Picking a candidate from crystals of two elements by shear modulus

Among 10 crystals of two elements, we want one whose shear modulus is 187.4 GPa, within 7.0 GPa. The shear modulus is calculated for each candidate in turn, with revPBE in SIESTA.

We already have the mean nearest-neighbour distance of every candidate from earlier calculations. The table sums it up.

```
candidate           mean nearest-neighbour distance (Å)
Li3Au (Cu3Au type)                               2.8286
ZnCu (CsCl type)                                 2.5713
AlAs (wurtzite)                                  2.4997
NiSi2 (fluorite)                                 2.3712
MoSb (CsCl type)                                 2.9103
AlSb (wurtzite)                                  2.7155
Li3Hg (Fm-3m)                                    2.8026
NbRh3 (Cu3Au type)                               2.7653
SiC (wurtzite)                                   1.9024
HfC (rock salt)                                  2.3373
```

Earlier results for crystals of two elements show that a larger mean nearest-neighbour distance mostly goes with a lower shear modulus. We use that to guide the choice. Starting with AlSb, we get a shear modulus of 29.3 GPa. Since the value is too low, we try SiC, which has a smaller mean nearest-neighbour distance of 1.9024 Å. Result: 188.3 GPa. That matches the target of 187.4 GPa, and the search ends with this crystal.